## The biaxial strain in the (001) plane needed for a chosen bulk modulus in Ga2AsP (P-4m2)

For Ga2AsP (P-4m2), which biaxial strain in the (001) plane brings the bulk modulus to 71 GPa, within 1 GPa? We calculate it with PBEsol, using Quantum ESPRESSO 7.5. Any run has to use one of 0, +0.75, +1.5 and +2.25 %. Settings in between are not available.

We start at 0 % and get 78 GPa. The first run used an end of the available range and gave a value above the target. Only settings on one side remain, so +0.75 % is run next. It gives 75 GPa. Drawing a line through the last two points puts the target near +1.75 %. We take +1.5 %, the closest option, and get 72 GPa. That lands within the tolerance around the target 71 GPa, and we stop.